Among 16 films with (10-10) faces, we are looking for one with an ionisation energy of 3.26 eV, within 0.10 eV. We compute the ionisation energy for one crystal after another, using r2SCAN in GPAW.

The table below lists the band gap for each candidate, taken from earlier calculations.

| candidate | crystal structure | film | band gap (eV) |
|---|---|---|---|
| MgTe(10-10) | P6_422 | 6.5 Å | 2.41 |
| Cs2MgCdBr6(10-10) | P-3m1 | 13.1 Å | 4.05 |
| CsICl2(10-10) | R-3m | 5.4 Å | 2.37 |
| Ge(10-10) | P6_3/mmc | 6.9 Å, H-capped | 1.25 |
| CsCdBr3(10-10) | P6_3/mmc | 13.2 Å | 3.73 |
| ZnS(10-10) | wurtzite | 13.1 Å | 2.79 |
| ZnPbSeS(10-10) | P6_3mc | 10.2 Å | 1.42 |
| ZrSiC2(10-10) | P6_3mc | 14.2 Å | 0.24 |
| BP(10-10) | wurtzite | 13.8 Å | 0.66 |
| KSnAs(10-10) | P6_3mc | 7.1 Å | 0.49 |
| ZnSe(10-10) | wurtzite | 6.9 Å | 2.39 |
| SiC(10-10) | P6_3mc | 10.7 Å, H-capped | 2.99 |
| CdPbSeS(10-10) | P6_3mc | 3.6 Å | 1.69 |
| AlP(10-10) | wurtzite | 6.7 Å | 2.19 |
| HgSe(10-10) | P3_121 | 13.5 Å | 1.37 |
| InAs(10-10) | wurtzite | 3.7 Å | 1.71 |

Among films with (10-10) faces, earlier results show that a larger band gap mostly comes with a higher ionisation energy. This guides which candidate we try next.

Our first choice is Cs2MgCdBr6(10-10), and we get 6.11 eV. Too high. BP(10-10), whose band gap is 0.66 eV, is smaller in band gap and gives 5.09 eV. The result exceeds the target. The next choice, ZrSiC2(10-10), has a smaller band gap of 0.24 eV and gives 3.08 eV. Linearly, the last two results point to a band gap near 0.28 eV. The closest candidate still open is KSnAs(10-10) at 0.49 eV, which gives 3.22 eV. This is the one, so we stop the search here.